Matching a required electronic permittivity within crystals that contain oxygen

Candidates: 13 crystals that contain oxygen. The electronic permittivity of each is calculated in turn with PBE in Quantum ESPRESSO until one reaches 2.22 within 0.10. Before these calculations, all structures had been relaxed with PBEsol.

For each candidate, minimum direct gap is already available from earlier calculations:

```
candidate  structure  minimum direct gap (eV)
GaBO3           R-3c                    4.253
ZnBe3O4        I-42m                    4.491
Ba2LaTaO6      Fm-3m                    3.606
HfSiO4          Cmmm                    2.010
Ba2YTaO6       Fm-3m                    3.527
YAlO3           R-3c                    5.185
ZrHfO4         P-4m2                    4.411
La2O3          P-3m1                    3.986
SiO2          P6_322                    5.558
SrTiO3          P4mm                    2.342
SrNb2O6       P4/mmm                    2.162
KNbO3            R3m                    3.066
PbTiO3          Amm2                    2.320
```

Guide for crystals that contain oxygen: a larger minimum direct gap mostly means a lower electronic permittivity, according to earlier results. The search starts with YAlO3, which gives 4.23. The last value is too high. Moving to a larger minimum direct gap, the next candidate is SiO2, with 5.558 eV. It gives 2.16. The target of 2.22 is met by this crystal, and the search stops here.